Target: a mean nearest-neighbour distance of 2.2655 Å (tolerance 0.0020 Å) for Zr3HfN4 (P-3m1), to be reached by adjusting the pressure. Method MACE-MPA-0, code MACE. Only the settings 0, 4, 8 and 12 GPa are available for runs.

Starting at 0 GPa gives 2.2886 Å. The current value is too high. Since pressure usually brings the atoms closer together, the next run uses 4 GPa, which gives 2.2765 Å.

A straight line through the last two runs reaches the target at about 7.6 GPa. The nearest available setting is 8 GPa, which gives 2.2653 Å. This meets the target: 8 GPa gives 2.2653 Å.